CoPt3 (Cu3Au type): biaxial strain in the (110) plane required for a given density

This search determined the biaxial strain in the (110) plane at which the density of CoPt3 (Cu3Au type) equalled 19.10 g/cm³ within 0.05 g/cm³, using AM05 in VASP 6.6.1. Only the settings -1, 0, +1 and +2 % were open to calculation.

A first calculation at 0 % yielded 19.21 g/cm³. The result up to this point was too high. Because stretching a crystal usually lowers its density, the setting was changed to +2 %. This gave 18.73 g/cm³.

The target lay between the results at 0 % and +2 %, so +1 %, between the two, was tried next. It gave 18.97 g/cm³. The results for the neighbouring settings 0 % and +1 % lay on either side of 19.10 g/cm³, and both were outside the tolerance. The closest was 19.21 g/cm³, obtained with 0 %. Interpolating linearly between the two results gave about +0.5 % for the target.

The runs described above are listed below in the order in which they were made.

```
strain (%)	density (g/cm³)
0	19.21
2	18.73
1	18.97
```